Screening crystals of space group Cm for a target band gap

Which of 12 crystals of space group Cm has a band gap of 1.044 eV within 0.100 eV? Band gap is calculated one candidate at a time with HSE06@PBE in GPAW 26.7.0. Crystal structures relaxed with r2SCAN before these calculations.

Mean atomic mass, already known, for each candidate:

\begin{tabular}{lr}
\hline
candidate & mean atomic mass (u) \\
\hline
Zn3SeS2 & 56.5 \\
HfAlGaMoO8 & 41.6 \\
Al3SbAs2 & 58.8 \\
Ge2SnTe3 & 107.8 \\
Ta2Nb4S15 & 57.8 \\
MgZr2ZnO6 & 36.8 \\
AlGa3InAs4P & 68.2 \\
Cd5HgSeS5 & 83.5 \\
B4PN3 & 14.5 \\
PbSb2S3O3 & 66.1 \\
CaMg2ZnCd2O6 & 39.6 \\
In5AsP4 & 77.3 \\
\hline
\end{tabular}

Among crystals of space group Cm, those with a higher mean atomic mass have mostly had a smaller band gap in earlier results, which guides the search. For AlGa3InAs4P, the first candidate, band gap is 1.249 eV. The result is too high, which points to a higher mean atomic mass. The next candidate is therefore In5AsP4, with a mean atomic mass of 77.3 u, and it gives 0.996 eV. Match found after two runs: this crystal meets 1.044 eV within tolerance.